A crystal with the wanted electron affinity, picked from films with (001) faces that contain oxygen

Which of these 9 films with (001) faces that contain oxygen has an electron affinity of 3.986 eV, give or take 0.100 eV? We work through them one by one with r2SCAN runs in VASP. The crystal structures were relaxed beforehand with PBEsol.

Below is the band gap per candidate, as found in earlier calculations.

```
candidate    crystal structure                    film  band gap (eV)
NaTaO3(001)               Pnma                  10.9 Å            3.4
NiWO4(001)                P2/c                   9.8 Å            1.5
MgO(001)             rock salt                  12.6 Å            4.3
LiInO2(001)           I4_1/amd                   9.3 Å            1.6
Ti2SO3(001)                  –   9 Å, S at the surface            2.3
SiGeO4(001)             P2_1/c                   9.4 Å            3.3
TiO2(001)               rutile                   5.9 Å            3.1
Hf2SO3(001)                  –  10 Å, S at the surface            3.1
HfO2(001)               rutile                  11.2 Å            4.1
```

For films with (001) faces that contain oxygen, past results show band gap and electron affinity mostly moving in opposite directions: a larger band gap, a smaller electron affinity. That steers the search. Run 1 is Ti2SO3(001), and the electron affinity comes out as 5.161 eV. Too high, so we chose Hf2SO3(001), with a larger band gap of 3.1 eV. It gives 4.041 eV. This is the crystal we were looking for, found after two runs.